For Ga2In4Sb3P3 (Cm), the question was which biaxial strain in the (001) plane would bring the in-plane stress to -1.23 GPa, within 0.20 GPa. Runs with PBEsol in VASP were made to settle it. Only -1.6, -0.8, +0.8 and +1.6 % were open to calculation, so the answer had to be chosen from among these values.

The first run, at -1.6 %, gave -1.52 GPa. The result so far was too low. Since more stretching needs more tensile stress, the next run used +0.8 %, which gave 0.72 GPa. The results at -1.6 % and +0.8 % enclosed the target, so -0.8 % was chosen next. This gave -0.75 GPa. Between -1.6 % and -0.8 % there were no further settings to try. The target, -1.23 GPa, lay between their results, and both missed it by more than the tolerance. The closest result was -1.52 GPa, from -1.6 %. A linear interpolation reached the target at about -1.30 %.